The task is to find, among 12 crystals of space group P6_3/mmc that contain fluorine, a crystal with a volume per atom of 14.6 Å³. The tolerance is 0.2 Å³. The calculations use PBE+U in VASP 6.6.1, one candidate at a time.

The table below lists the mean atomic mass of each candidate. These values are already known.

```
candidate   mean atomic mass (u)
Cs2RbCr2F9                  44.7
Cs2KV2F9                    41.3
Cs3MnCo2F9                  49.5
Cs3Mn2F9                    48.5
K3MnZn2F9                   31.6
Cs2RbCo2F9                  45.7
CsRb2Mn3F9                  42.6
Rb3CoNi2F9                  40.2
Rb3Mn2ZnF9                  40.2
Cs2RbMn2F9                  45.2
Rb3MgNi2F9                  37.9
Rb3Mn2CoF9                  39.7
```

Earlier results for crystals of space group P6_3/mmc that contain fluorine show a pattern. Those with a higher mean atomic mass mostly have a larger volume per atom. This guides our choice among them.

First, Rb3Mn2ZnF9 is calculated. Its volume per atom is 16.2 Å³. Since the result is too high, the next candidate has a lower mean atomic mass. It is Rb3MgNi2F9, whose mean atomic mass is 37.9 u. The calculation gives 14.6 Å³. This is within the tolerance of the target. This crystal is the one we were looking for.